## Determination of the pressure that gives Ta2O5 (Cmmm) a specified lattice parameter b

The question considered here is the pressure at which Ta2O5 (Cmmm) attains a lattice parameter b of 12.87 Å, with a tolerance of 0.01 Å. Calculations with LDA, carried out in Quantum ESPRESSO, are used to answer it. Calculations are available only at 0, 1.5, 3, 4.5 and 6 GPa.

Initially, a run is made at 0 GPa. It returns 12.93 Å. The value obtained so far is too high. Since pressure usually shortens the lattice parameters, the next setting is 1.5 GPa, which gives 12.90 Å. The last two results, joined by a straight line, point to about 3.0 GPa. The nearest available setting is used, at 3 GPa, and gives 12.87 Å. This is within the tolerance of the target, and the search ends here.